This section follows a search among 11 films with (11-20) faces for an ionisation energy of 5.705 eV, within 0.050 eV, in which the candidates are calculated one at a time with PBEsol in GPAW.

For each of the candidates, the band gap has been determined in previous calculations. The values are as follows.

| candidate | crystal structure | film | band gap (eV) |
|---|---|---|---|
| K2BrCl(11-20) | R-3m | 6.8 Å | 3.90 |
| Cd2PI(11-20) | R3m | 4.3 Å | 2.24 |
| Al3SbAs2(11-20) | P3m1 | 8.3 Å | 0.82 |
| HgTe(11-20) | wurtzite | 4.6 Å | 1.68 |
| MgPbSeC(11-20) | R3m | 3.9 Å | 0.61 |
| GaAlN2(11-20) | R3m | 7.8 Å | 1.95 |
| BaZrS3(11-20) | P3m1 | 8.9 Å | 1.62 |
| NaSbTeSe(11-20) | R3m | 6.3 Å | 0.62 |
| NaBiS2(11-20) | R-3m | 12.0 Å | 1.57 |
| MgZnCdO3(11-20) | P3m1 | 8.3 Å | 1.20 |
| CaAl2Si2(11-20) | P-3m1 | 8.3 Å | 0.35 |

Earlier results for films with (11-20) faces show that those with a larger band gap mostly have a higher ionisation energy as well, and this guides the choice among the candidates.

The search starts with Al3SbAs2(11-20), and the result is 5.139 eV.

Being too low, this points towards a larger band gap. The candidate HgTe(11-20), with a band gap of 1.68 eV, gives 5.194 eV.

The value is below the target, and the next candidate is therefore Cd2PI(11-20), whose band gap of 2.24 eV is larger. Its result is 5.704 eV.

This meets the target 5.705 eV within the tolerance, and the search among the crystals concludes after three runs.